Using VASP with G0W0@PBE, we change the pressure for KNbO3 (R3m) until its band gap lies within 0.02 eV of 3.23 eV. Before the property calculations, each structure was relaxed with PBEsol. Calculations are limited to the settings 0, 2, 4 and 6 GPa.

A first calculation at 6 GPa yields 3.14 eV. Since the first run, at an extreme setting, came out too low, the search can only move in one direction. 2 GPa is next and yields 3.32 eV. The linear estimate from the last two runs is about 4.0 GPa, so the next run is at 4 GPa, the closest available setting: 3.22 eV. That meets the target 3.23 eV within the tolerance. Search complete after three runs.